In this example we had 8 crystals that contain gallium and wanted to find one with an effective hole mass of 0.424 mₑ, within 0.004 mₑ. We calculated the effective hole mass with r2SCAN in GPAW 26.7.0, one candidate at a time. The band gap of each candidate was already known from earlier calculations. We listed these values in the table below.

```
candidate      structure  band gap (eV)
AlGaIn2Sb2As2      P-4m2            0.4
Ga2SiSe            I-42d            1.4
Al2Ga2InAs5           Cm            1.3
Al5GaAs6              Cm            1.8
NaGaTe2            I-42d            2.0
AlGa5As6            C222            1.3
Ga3AsP2             Imm2            1.8
Ga2In2AsP3            Pm            1.0
```

We used a trend seen in earlier results for crystals that contain gallium: those with a larger band gap mostly had a larger effective hole mass. This guided which candidate we picked. The search started with AlGa5As6. The calculation gave 0.149 mₑ. This was too low, so next we chose a crystal with a larger band gap: NaGaTe2, whose band gap is 2.0 eV. It gave 0.423 mₑ. The value lay within the tolerance, so this crystal was the one, and the search was complete after two runs.